Sought is the biaxial strain in the (0001) plane at which In4SbAsP2 (R3m) has a volume per atom of 28.35 Å³ (within 0.04 Å³). Calculations with GFN1-xTB in tblite are used for this. Runs can be performed at the following settings only: -0.8, 0, +0.8 and +1.6 %.

First, 0 % is tried. This gives 28.62 Å³.

Because stretching a crystal usually gives it more volume, a value that is too high indicates on which side the next setting should lie. The setting -0.8 % was taken and yielded 28.37 Å³.

This result is accepted, as it falls within the tolerance of the target. The search required two runs.